The aim is to identify the strain along [001] under uniaxial stress for which the uniaxial stress of Mg2Zn3O5 (I-4m2) equals 0.84 GPa to within 0.08 GPa. This is addressed by calculations with VASP 6.6.1 at the PBEsol level. The settings accessible to the calculations are restricted to -1.5, -0.75, +0.75 and +1.5 %.

The search is started at +0.75 %, which yields 0.41 GPa. It is known that more stretching needs more tensile stress. With the value so far too low, +1.5 % was therefore calculated next, giving 0.85 GPa. Since the deviation from 0.84 GPa is within the tolerance, this setting was accepted and the search was terminated after two runs.